We sought the isotropic strain at which C (diamond) had a shortest interatomic distance of 1.551 Å, within 0.003 Å, and answered the question with LDA in the unnamed code. No settings other than -3, -2, -1.5, -1, -0.5, 0, +0.5, +1, +1.5, +2, +2.5 and +3 % could be used for the runs.

The first run, at 0 %, gave 1.529 Å. So far the result had been too low. It is known that stretching the lattice lengthens the bonds. The search therefore moved to +1 %, and this gave 1.545 Å. A linear estimate from the last two runs placed the target near +1.38 %. The run was made at the nearest available setting, +1.5 %, and gave 1.552 Å. It fell within the tolerance, so the search stopped at this point.